Calculations with PET-OMat-S in UPET were used to find the biaxial strain in the (111) plane at which SiC (zinc blende) has an in-plane stress of 8.387 GPa, within 1.000 GPa. Calculations are restricted to the settings -2, -1, +1 and +2 %, and no others can be run.

The search was started at -2 %, where -12.551 GPa was obtained. The run so far gave a value that is too low, and more stretching needs more tensile stress. This points towards +1 %, which was run next and gave 5.385 GPa. The last step went the right way but not far enough, so +2 %, further on, was run next. It gave 10.233 GPa. No setting was found that meets the tolerance. The target of 8.387 GPa lies between the results for the neighbouring settings +1 % and +2 %, but neither is close enough. The closest is +2 %, with 10.233 GPa. A straight line between the two results reaches the target at about +1.6 %.